## Searching crystals with the zinc-blende structure for a target volume per atom

The target is a volume per atom of 14.342 Å³, with a tolerance of 0.600 Å³. There are 9 crystals with the zinc-blende structure to choose from. Each volume per atom comes from a rev-vdW-DF2 calculation in CP2K. The mean atomic mass is already known for each candidate. It is listed below.

```
candidate  mean atomic mass (u)
BSb                       66.28
ZnSe                      72.18
BP                        20.89
NbC                       52.46
NbGe                      82.77
BN                        12.41
BAs                       42.87
AlN                       20.49
AgCl                      71.66
```

For crystals with the zinc-blende structure, earlier data link mean atomic mass and volume per atom. A higher mean atomic mass mostly comes with a larger volume per atom. The search follows this link.

The first crystal tried is AlN, with a volume per atom of 10.608 Å³. The value is too low. The next crystal, BAs, has a higher mean atomic mass of 42.87 u. The result is 13.911 Å³. The search is complete after two runs. This crystal meets the target.